### Setting the lattice parameter a of Ba2In2O5 (Ima2) by variation of share of Ba replaced by Sr

The question is at which share of Ba replaced by Sr the lattice parameter a of Ba2In2O5 (Ima2) reaches 16.88 Å, within 0.05 Å. Calculations with PBE in VASP 6.6.1 are used to answer it. The accessible settings are limited to 0, 25, 50, 75 and 100 %, and the answer is therefore confined to these values.

The series began at 25 %, with a result of 16.67 Å. The value falls short of the target, and one run alone does not indicate the direction. A second run at 50 % gave 16.44 Å. According to a linear estimate based on the last two runs, the target lies at about 2 %. The nearest possible setting is 0 %, and it gave 16.89 Å. This result falls within the accepted tolerance around the target of 16.88 Å. No further setting was tested.